From 16 crystals that contain nitrogen, a crystal with an elastic constant C44 of 205 GPa, within 9 GPa, was sought. Each candidate was calculated individually with PBEsol in the unnamed code. Earlier calculations had given the volume per atom of every candidate. These values are collected in the following table.

```
candidate     structure  volume per atom (Å³)
Ga2InN3          P6_3mc                12.696
TaMo3N4           P-6m2                10.018
Y3ScIn4B4N12       P3m1                12.425
Zr2HfNbN4         I-4m2                11.361
ZrMo3N4           P-3m1                10.278
HfNbVN3            I4mm                10.353
HfNbN2         P6_3/mmc                10.921
CrMoCN            P-6m2                 8.983
Zr2NbCN2           I4mm                11.634
Si3N4             I-43d                 9.604
YAlInN3            P3m1                11.737
TaCrN            P4/nmm                10.866
B4PN3             P-43m                 7.269
ZrHfTiN3           I4mm                10.965
W3MoN4            P-6m2                10.025
ZrTiN2           P4/mmm                10.690
```

The choice was guided by earlier results for crystals that contain nitrogen, in which a larger volume per atom mostly went with a lower elastic constant C44. The search began with HfNbN2, which gave 131 GPa. The value was below the target. A crystal with a smaller volume per atom, Si3N4 at 9.604 Å³, was calculated next and yielded 209 GPa. This matched the target of 205 GPa within the tolerance, so this crystal was the one being looked for.